## Crystals of space group I4_1/amd screened for a prescribed volume per atom

This section describes a search among 12 crystals of space group I4_1/amd for a volume per atom of 11.17 Å³, with a tolerance of 0.40 Å³. Calculations are performed with LDA in VASP, one candidate at a time.

Known values of the mean atomic mass for the candidates are collected in the table below.

| candidate | mean atomic mass (u) |
|---|---|
| TiO2 | 26.62 |
| Pt | 195.08 |
| As2Te | 92.48 |
| Mn | 54.94 |
| Ir | 192.22 |
| Si | 28.09 |
| YVO4 | 33.97 |
| As2Se | 76.27 |
| Ti | 47.87 |
| HfO2 | 70.16 |
| HfSiO4 | 45.10 |
| PtS2 | 86.40 |

Among crystals of space group I4_1/amd, earlier results show that the volume per atom is mostly larger where the mean atomic mass is higher. The candidates are chosen with this in mind.

1. The calculation of As2Te is carried out first and gives 22.90 Å³.
2. The last result exceeds the target. A candidate with a lower mean atomic mass is therefore calculated: TiO2 (26.62 u), which yields 11.06 Å³.

This crystal is therefore accepted as the one looked for, and the search is concluded.